Here we search among crystals. There are 13 crystals of four elements to choose from. We want an effective hole mass of 0.66 mₑ (within 0.06 mₑ). Each calculation uses the unnamed code with r2SCAN+rVV10 and covers one candidate. The structures used here were not relaxed with the same method. They had been relaxed with PBE first. From earlier calculations, we have the following values of band gap.

<table>
<tr><th>candidate</th><th>band gap (eV)</th></tr>
<tr><td>Zn4CdHg3Se8 (R3m)</td><td>0.3</td></tr>
<tr><td>ZrTiN2O (Cc)</td><td>2.0</td></tr>
<tr><td>ZrTi2Pb3O9 (Cmm2)</td><td>2.6</td></tr>
<tr><td>LuScTa2O8 (C2)</td><td>4.3</td></tr>
<tr><td>Zn4Cd3HgSe8 (R3m)</td><td>0.8</td></tr>
<tr><td>LaLuAl2O6 (I-42m)</td><td>4.3</td></tr>
<tr><td>Au2BiSbS4 (Cc)</td><td>1.5</td></tr>
<tr><td>SrAg4SnO4 (C2)</td><td>1.9</td></tr>
<tr><td>Ga3In3B2N8 (Cm)</td><td>0.4</td></tr>
<tr><td>BaSrAg4O4 (C2)</td><td>1.8</td></tr>
<tr><td>Al2Ga3In3N8 (Cm)</td><td>1.1</td></tr>
<tr><td>SrCdAg4O4 (C2)</td><td>0.8</td></tr>
<tr><td>ZnSnBi2O6 (Cm)</td><td>2.2</td></tr>
</table>

We can use a trend seen in crystals of four elements. Those with a larger band gap mostly have a larger effective hole mass.

Candidate one is SrAg4SnO4, with a result of 1.53 mₑ. Too high, so the next pick has a smaller band gap. That is Zn4CdHg3Se8, at 0.3 eV, and it comes out at 0.10 mₑ. To bring the value up, the next candidate has a larger band gap: Au2BiSbS4 (1.5 eV). The result is 0.66 mₑ. This crystal meets the target, 0.66 mₑ, and we stop after three runs.